The aim was to find which of 10 crystals that contain calcium had an effective hole mass of 0.73 mₑ, within 0.10 mₑ. The effective hole mass was calculated with PBE in Quantum ESPRESSO 7.5, one candidate at a time. The minimum direct gap of each candidate was known from earlier calculations and is listed in the table below.

```
candidate   structure  minimum direct gap (eV)
CaLi3MnP3         R-3                     0.53
CaLi3MnAs3        R-3                     0.44
CaPbF4           R-3m                     4.85
CaClF        P6_3/mmc                     5.55
CaLi3MnN3         R-3                     1.00
CaYScO4          I4mm                     3.62
CaLi2Si2O6        R-3                     3.62
CaIn2Se4        I-42m                     1.13
Ba2CaTi3O9       Amm2                     2.73
Sr2CaTi2O7       I4mm                     2.20
```

Earlier results for crystals that contain calcium had shown that those with a larger minimum direct gap mostly had a larger effective hole mass. This guided the choice of candidates.

Calculation began with CaLi3MnP3, whose effective hole mass came out at 1.34 mₑ.

Since the value was above the target, the search moved to a smaller minimum direct gap with CaLi3MnAs3, at 0.44 eV, which gave 0.78 mₑ.

With this result, the crystal that had been sought was found after two runs.